The question addressed here is what biaxial strain in the (010) plane gives Al2InAs2P (Imm2) a minimum direct gap of 1.056 eV, to within 0.020 eV. Each step is a calculation with RPBE+D3, carried out in GPAW 26.7.0. Before these calculations, all geometries had been optimised using PBE. The available settings are limited to -2.4, -1.2, 0, +1.2 and +2.4 %.

The first run, at 0 %, gives 1.420 eV. The value is above the target. With only one point the direction is unclear, so -2.4 % is tried next, giving 1.470 eV. The result moved further from the target. A run on the opposite side, at +2.4 %, gives 1.069 eV. This meets the target within the tolerance, and the search finished after three runs.